Which shear strain between [11-20] and [0001] gives ZrHfTaO6 (P3m1) a mean nearest-neighbour distance of 2.1740 Å, within 0.0005 Å? We address this with PBE calculations in VASP. Calculations are available only at 0, +1.12, +2.25 and +3.38 %.

The first run, at 0 %, gives 2.1771 Å.

The first run used a setting at one end of the range and gave a value that is too high. Only settings on one side remain. The next run therefore uses +1.12 %, which gives 2.1742 Å.

It matches 2.1740 Å within the tolerance. The search ends after two runs.